### Screening crystals of space group P-3m1 for a chosen Fermi velocity

Let's find a crystal among 13 crystals of space group P-3m1 whose Fermi velocity is 2.6 ×10⁵ m/s, within 0.2 ×10⁵ m/s. We run VASP 6.6.1 with PBEsol on one candidate at a time. We took the structures as relaxed with PBE and did not relax them again.

Here is the mean atomic mass of each candidate, known before the search starts.

| candidate | mean atomic mass (u) |
|---|---|
| VWN2 | 66 |
| AuPtSn2 | 157 |
| CuAuSn2 | 124 |
| TiWN2 | 65 |
| NbMoN2 | 54 |
| InTe2 | 123 |
| CrNiTe2 | 91 |
| CoNiAs2 | 67 |
| Mo2C | 68 |
| TaMoN2 | 76 |
| NbMnAs2 | 74 |
| TiCrO2 | 33 |
| CrWN2 | 66 |

Among crystals of space group P-3m1, earlier results show that a higher mean atomic mass mostly comes with a higher Fermi velocity. This guides which candidate we try next. We start with TaMoN2, and its Fermi velocity comes out as 6.1 ×10⁵ m/s. The result exceeds the target, so a lower mean atomic mass is needed. TiCrO2 has 33 u and gives 1.8 ×10⁵ m/s. A straight line through the last two results puts the target at a mean atomic mass of about 41 u. Of the crystals left, NbMoN2 comes closest with 54 u, and it gives 5.9 ×10⁵ m/s. Let's take stock after three runs. Going by the results so far and the rule we used to steer the search, the crystal we want should have a mean atomic mass between 33 u and 54 u. None of the candidates we haven't tried yet falls in that window, so the search ends here without a match. The closest we got was TiCrO2, at 1.8 ×10⁵ m/s.